The aim is to find the pressure at which the density of GaInTe2 (I4/mcm) reaches 6.046 g/cm³, within 0.050 g/cm³. Calculations with r2SCAN in VASP are used. Calculations are available only at 0, 1, 2 and 4 GPa.

Starting at 0 GPa, the result is 5.907 g/cm³. Because pressure raises the density, a value that is too low points to the next setting, 1 GPa. It gives 6.153 g/cm³. Settings 0 GPa and 1 GPa are neighbours, and their results lie on either side of the target, 6.046 g/cm³. Neither is within tolerance, so no setting qualifies. The closest result is 6.153 g/cm³, for 1 GPa, and a straight line between the two reaches the target at about 0.6 GPa.